Among 16 crystals that contain titanium, a crystal with a density of 5.011 g/cm³ within 0.100 g/cm³ is sought. The candidates are calculated one after another with PBE+D3(BJ) in VASP 6.6.1. Known values of the mean atomic mass for the candidates are collected in the following table.

```
candidate            mean atomic mass (u)
Ti2ReMoS8 (Pmm2)                    52.86
TiSn3Se5S3 (Pm)                     74.59
NaTi3Se6 (P-3m1)                    64.04
TiPtSe4 (P-3m1)                     93.14
Zr2TiSnN4Cl4 (Fmm2)                 45.57
ZrHfTiSe6 (R3)                      87.93
TiSn3Se3S5 (Pm)                     66.77
TiPtSe3S (P3m1)                     85.32
Zr2TiSe3S3 (R3)                     62.60
ZrHfTiS6 (P3m1)                     56.66
TiMo3Se8 (Pmm2)                     80.62
ZrHf2TiCl12 (P-31m)                 57.59
TiSn2Se6 (C2/m)                     84.35
Hf2Ti2Br3N4Cl (Pm)                  65.33
TiTaTe4 (P-3m1)                    123.20
Ti3SnN4Cl4 (Cmm2)                   38.34
```

For crystals that contain titanium, it is known from earlier results that the density is mostly higher where the mean atomic mass is higher. This relation served as a guide in the search. The search is begun with TiMo3Se8, giving 6.726 g/cm³. This result is too high, so a crystal with a lower mean atomic mass is taken next: Ti2ReMoS8, with a mean atomic mass of 52.86 u. It gives 5.013 g/cm³. The target of 5.011 g/cm³ is reached within the tolerance, and the search was completed after two runs with this crystal.